# Selection of a crystal by minimum direct gap from crystals of space group R-3m that contain nitrogen

Target: a minimum direct gap of 2.5 eV, within 0.1 eV, among 11 crystals of space group R-3m that contain nitrogen. Each candidate is calculated in turn with rev-vdW-DF2 in CP2K 2026.2.

Earlier calculations provide the mean nearest-neighbour distances below for the candidates.

| candidate | mean nearest-neighbour distance (Å) |
|---|---|
| Li4NCl | 2.0967 |
| YAlN2 | 2.2184 |
| ScGaN2 | 2.1840 |
| SrHfN2 | 2.3477 |
| GaAlN2 | 2.0716 |
| ScAlN2 | 2.1216 |
| ZrIN | 2.4683 |
| CdCN2 | 1.5295 |
| AlIn3N4 | 2.2583 |
| SrZrN2 | 2.3770 |
| SrCN2 | 1.5940 |

For crystals of space group R-3m that contain nitrogen, earlier results show that a larger mean nearest-neighbour distance mostly goes with a smaller minimum direct gap, and the choice of candidates follows this. The minimum direct gap of SrZrN2, the first candidate, comes out as 0.7 eV. This is too low, so a crystal with a smaller mean nearest-neighbour distance is next: GaAlN2, at 2.0716 Å. It gives 2.5 eV. At 2.5 eV, GaAlN2 reaches the target of 2.5 eV. In total, two runs were needed.